## Finding the right biaxial strain in the (0001) plane for a chosen volume per atom in CaGa2 (P6_3/mmc)

Our target is a volume per atom of 21.282 Å³ for CaGa2 (P6_3/mmc), within 0.040 Å³, and the setting to vary is the biaxial strain in the (0001) plane. Each run is an r2SCAN calculation in the unnamed code. The choice is limited, as the calculations can be carried out only at -1, 0, +1 and +2 %.

The first run, at 0 %, gives 20.988 Å³. Because stretching a crystal usually gives it more volume, a value that is too low points towards +2 %. Running that setting yields 21.546 Å³. A linear estimate from the last two runs points to roughly +1.1 %, so the next run is at +1 %, the nearest available, giving 21.256 Å³. Close enough to the target of 21.282 Å³, that result ends the search.